### Screening crystals that contain lanthanum for a target band gap

We searched among 10 crystals that contain lanthanum for one with a band gap of 4.43 eV, within 0.20 eV, calculating the band gap with r2SCAN in the unnamed code for one candidate at a time. For each candidate, the mean nearest-neighbour distance obtained in earlier calculations is given in the table below.

| candidate | structure | mean nearest-neighbour distance (Å) |
|---|---|---|
| LaPtBi | half-Heusler | 3.00 |
| LaInSe3 | Pnma | 2.77 |
| Ba2LaSbO6 | R-3 | 2.19 |
| LaZn2 | P6/mmm | 2.85 |
| LaInGe | P6_3/mmc | 2.90 |
| LaTaO4 | Pmn2_1 | 1.96 |
| LaLu3Al4O12 | Im-3m | 1.99 |
| La2ZnSiO6 | R-3 | 1.96 |
| La2TiFeO6 | Fm-3m | 2.11 |
| CaLa2SiO6 | R-3 | 1.97 |

Earlier results for crystals that contain lanthanum show that those with a larger mean nearest-neighbour distance mostly have a smaller band gap, and this trend guided the choice among the candidates.

We began with LaPtBi, for which the calculation yields 0.00 eV.

As the value lies below the target, the search continued with La2TiFeO6, which has a smaller mean nearest-neighbour distance of 2.11 Å and gives 0.00 eV.

This is below the target, so we turned to a crystal with a smaller mean nearest-neighbour distance, namely LaTaO4 (1.96 Å), which gives 4.35 eV.

This candidate is accordingly the crystal in question, which brought the search to an end.